### Selection of a crystal with a specified defect formation energy from tantalum vacancies

The aim was to identify, among 9 tantalum vacancies, a crystal whose defect formation energy equals 3.77 eV to within 0.06 eV. Calculations at the PBEsol level were run with Quantum ESPRESSO for one candidate at a time. The table below gives the outward shift of the neighbours of each candidate, as obtained in earlier calculations.

| candidate | crystal structure | defect | mean outward shift of neighbours (Å) |
|---|---|---|---|
| TaAlSiC | R3m | Ta vacancy, cell of 27 atoms | 0.0 |
| Ta4C3 | R3m | Ta vacancy (site 4 of 4), cell of 27 atoms | 0.0 |
| TaNb3N4 | C2 | Ta vacancy, cell of 31 atoms | 0.1 |
| TaNbN2 | Imm2 | Ta vacancy, cell of 35 atoms | 0.1 |
| TaNbCN | Amm2 | Ta vacancy (site 1 of 3), cell of 23 atoms | 0.0 |
| TaC | I4/mmm | Ta vacancy, −1.6% biaxial strain in the (001) plane, cell of 31 atoms | 0.0 |
| Ta5Si3 | I4/mcm | Ta vacancy (4-fold site), cell of 31 atoms | -0.2 |
| TiTaNbN3 | Pmm2 | Ta vacancy, cell of 23 atoms | 0.1 |
| K2TaNbO6 | Fm-3m | Ta vacancy, cell of 39 atoms | 0.1 |

For tantalum vacancies, it was found earlier that the defect formation energy is mostly higher where the outward shift of the neighbours is larger. This trend is used in selecting candidates.

A first calculation for the Ta vacancy in TaC gave 3.03 eV. A result below the target was obtained, so the Ta vacancy in TaNb3N4 was selected, having a larger outward shift of the neighbours of 0.1 Å. The calculation gave 3.77 eV. This crystal is therefore the one that was sought, and the search is ended.